The aim is to find the thickness of a hydrogen-capped film with (110) faces that brings the minimum direct gap of GeSn (zinc blende) to 0.49 eV, within 0.07 eV. Each run is a PBE calculation in VASP 6.6.1. For reference, the available settings are 4.3, 6.5, 8.6 and 10.8 Å, and no others.

We begin at 6.5 Å, which gives 0.94 eV. This is too high. One run does not show which way to go, so a second run is made at 8.6 Å. It gives 0.53 eV. That is close enough to the target of 0.49 eV, and the search stops here.